Target: a band gap of 1.79 eV ± 0.03 eV for Na2S (P6_3/mmc). Runs with WC in FLEUR vary the pressure until the target is met. Structure relaxation precedes these calculations and uses PBE. Runs are possible only at 0, 2, 4 and 8 GPa.

The first run, at 0 GPa, gives 1.64 eV.

The first run uses the setting at one end of the range and gives a value that is too low. Only settings on one side remain, so 4 GPa comes next. It gives 1.95 eV.

A straight line through the last two runs reaches the target near 1.9 GPa. The nearest available setting is 2 GPa, which gives 1.80 eV.

This meets the target of 1.79 eV within the tolerance, and the search stops.

The following table gives every run, in the order it was made.

| pressure (GPa) | band gap (eV) |
|---|---|
| 0 | 1.64 |
| 4 | 1.95 |
| 2 | 1.80 |